There are 14 crystals of three elements to choose from, and the aim is a band gap of 2.61 eV, within 0.10 eV. Each candidate's band gap is computed separately at the r2SCAN+D4 level in VASP. All structures had been relaxed beforehand at the PBEsol level. The table below gives the mean atomic mass of each candidate, which is known in advance.

```
candidate  structure  mean atomic mass (u)
LaZn3Si2      P6/mmm                    65
Li2TlCd        F-43m                    83
La4C2N5         C2/m                    59
MgZn2S3        I-4m2                    42
NaLiTe2     P6_3/mmc                    71
Ga2SbAs        P-4m2                    84
Cu5TeS4           Cm                    57
Ca2IN           R-3m                    55
GaInS3           R32                    56
LiCu3O2         R-3m                    38
NaLi2S3         Amm2                    22
GaAlN2          P3m1                    31
La4Ga2N5        C2/m                    70
CsInO2      P6_3/mmc                    70
```

Earlier results for crystals of three elements show that those with a higher mean atomic mass mostly have a smaller band gap, and this guides the choice of candidate. For MgZn2S3, the first crystal calculated, the band gap is 3.12 eV. The value lies above the target, and Ca2IN, whose mean atomic mass of 55 u is higher, is tried next. The result is 2.68 eV. The target of 2.61 eV is matched to within the tolerance, and the search among the crystals stops here.